The task was to find the biaxial strain in the (110) plane that brought the volume per atom of Tl2Te5 (I4/m) to 33.3 Å³, within 0.1 Å³. Calculations were done with PET-OMat-S+D3(BJ) in UPET. The available runs covered -1.6, -0.8, 0, +0.8 and +1.6 % and no other settings.

The first run, at 0 %, gave 33.7 Å³.
-1.6 % came next and gave 33.0 Å³. It was chosen because the value had been too high and stretching a crystal usually gives it more volume.
From a straight line through the last two points, the target lay at about -0.91 %. The run at -0.8 %, the nearest setting, gave 33.3 Å³.
This met the target of 33.3 Å³ within the tolerance after three runs in total.

The runs described above are summarised below in chronological order.

| strain (%) | volume per atom (Å³) |
|---|---|
| 0 | 33.7 |
| -1.6 | 33.0 |
| -0.8 | 33.3 |